Among 15 films with (11-20) faces, a surface energy of 2.88 J/m², within 0.10 J/m², is sought. Each candidate is calculated in turn with SevenNet-l3i5 in SevenNet 0.13.0.

For each candidate, the mean nearest-neighbour distance from earlier calculations is:

```
candidate,crystal structure,film,mean nearest-neighbour distance (Å)
Lu(11-20),hcp,10.5 Å,3.3771
KYF4(11-20),R-3m,7.9 Å,2.2713
Ni2Pt2SiGe(11-20),P3m1,3.9 Å,2.2992
LiAlO2(11-20),R-3m,8.5 Å,1.8917
VN(11-20),WC type,5.4 Å,1.9475
Co3Ru4(11-20),R-3m,3.9 Å,2.3294
Mn2BiSb(11-20),P-6m2,4.2 Å,2.6630
Li2NbBiO6(11-20),R-3,7.8 Å,1.9602
ZrVWC2(11-20),R3m,6.2 Å,2.0419
MnCdTe2(11-20),R3m,6.9 Å,2.7294
MgSnAs2(11-20),R3m,6.5 Å,2.5828
ThAl2(11-20),P6/mmm,11.0 Å,2.7912
MnCoN2(11-20),R3m,6.0 Å,1.7830
Hf3N2(11-20),R-3m,9.6 Å,2.1654
AlInSbAs(11-20),R3m,8.8 Å,2.5776
```

For films with (11-20) faces, earlier results link a larger mean nearest-neighbour distance to a lower surface energy in most cases. The choice follows this rule.

Lu(11-20) is calculated first and gives 0.77 J/m². The result lies below the target, so Co3Ru4(11-20) is tried next, as its mean nearest-neighbour distance is smaller (2.3294 Å). It gives 2.79 J/m². This meets the target within the tolerance, so the search ends here with this crystal.